For Mn4CdS5 (R-3m), the aim is a maximum atomic spin moment of 3.950 μB within 0.006 μB. The biaxial strain in the (0001) plane is varied, and each setting is calculated with PBEsol in VASP 6.6.1. Only the settings -0.75, 0, +0.75 and +1.5 % were available for the runs.

We begin at 0 %, which yields 3.910 μB. The value is below the target. Since one run alone does not indicate the direction, we try -0.75 %, which gives 3.866 μB.

A straight line through the last two runs reaches the target at about +0.68 %. The nearest available setting is +0.75 %, which gives 3.947 μB. This is within the tolerance of the target, so the search ends here.